A crystal with a minimum direct gap of 1.5 eV, within a tolerance of 0.1 eV, is sought among 11 sheets that contain bromine. Calculations are performed one crystal at a time, with PBE in VASP 6.6.1. The mean nearest-neighbour distance of each candidate is known from earlier calculations and is listed below.

```
candidate  mean nearest-neighbour distance (Å)
ZrBrN                                   2.3614
CdSnBr6                                 2.6815
InBr                                    3.0263
ZnSnBr6                                 2.6529
Bi2I3Br3                                2.9726
ZnGeBr6                                 2.5404
GeBrN                                   2.1833
MgCdBr4                                 2.7310
BrO3                                    1.7081
MgSnBr6                                 2.6656
HgSnBr6                                 2.6875
```

The choice of candidates is guided by earlier results for sheets that contain bromine, in which a larger mean nearest-neighbour distance mostly goes with a larger minimum direct gap.

1. A first calculation for CdSnBr6 gave a minimum direct gap of 2.0 eV.
2. As the last result is too high, ZnGeBr6, with a smaller mean nearest-neighbour distance (2.5404 Å), was calculated next and gave 1.5 eV.

The result lies within the tolerance, and the crystal is taken as the one that was looked for.